### Target shear modulus among crystals with the antifluorite structure

Among 11 crystals with the antifluorite structure, one with a shear modulus of 14.46 GPa, within 1.00 GPa, was sought. Each candidate was calculated in turn with SevenNet-0 in SevenNet.

Each candidate's volume per atom, known from previous calculations, is shown in the table below.

```
candidate	volume per atom (Å³)
In2Cd	28.43
Al2Pt	17.54
Mg2Sb	27.16
Mg2Pb	27.67
Ga2Au	19.97
Mg2Ge	22.03
Mg2Si	21.47
Mg2Sn	26.38
Al2Au	18.58
Pd2Si	15.79
Co2P	11.53
```

Previous results for crystals with the antifluorite structure indicated that the shear modulus mostly fell as the volume per atom rose, those with a larger volume per atom having a lower shear modulus. The search followed this.

The search began with In2Cd, which gave 5.29 GPa.

The result was too low. Next came Mg2Sn, with a smaller volume per atom of 26.38 Å³, which gave 15.05 GPa.

This crystal met the target within the tolerance, so the search ended here.